## Screening crystals of space group R3m for a target minimum direct gap

Which of 13 crystals of space group R3m has a minimum direct gap of 2.364 eV, to within 0.100 eV? Each candidate is calculated in turn with GLLB-SC in GPAW 26.7.0. Structural relaxation was carried out separately, with PBE+D3(BJ), before these values were calculated.

Each candidate's mean atomic mass is available beforehand and is given in the table.

| candidate | mean atomic mass (u) |
|---|---|
| Ga2SeS | 62.62 |
| WS2 | 82.65 |
| WSeS | 98.29 |
| ScBiTeSe2 | 107.90 |
| CaMgPCl | 32.70 |
| W4SeS7 | 86.56 |
| Zn2PI | 72.16 |
| BiSbTe2Se | 132.98 |
| Bi2Te2S | 141.04 |
| CaMgPI | 55.56 |
| SbAsTe2S | 96.79 |
| CaMgPBr | 43.82 |
| GePbAsP | 96.43 |

In earlier results for crystals of space group R3m, those with a higher mean atomic mass have mostly had a smaller minimum direct gap. This trend, which holds for crystals of space group R3m, is used to guide the choice.

Starting with BiSbTe2Se, the result is 0.234 eV.

Since this lies below the target, the next candidate is WS2, with a lower mean atomic mass of 82.65 u. It gives 2.271 eV.

This crystal is therefore the one that was looked for, and no further candidates need checking.